The task was to set the pressure so that SrSn2PbO6 (P-6m2) had a density of 7.10 g/cm³, within 0.03 g/cm³. Calculations with PET-OMat-S in UPET answered it. The available settings were 0, 1.5, 3 and 6 GPa. No others could be used.

The first run was at 0 GPa. It gave 6.62 g/cm³. So far the result was too low. It is known that pressure raises the density. That pointed to 3 GPa as the next setting. The run gave 6.89 g/cm³. We drew a straight line through the last two results. It hit the target near 5.3 GPa. We ran the closest setting, 6 GPa, and got 7.12 g/cm³. This was within the tolerance. The search stopped.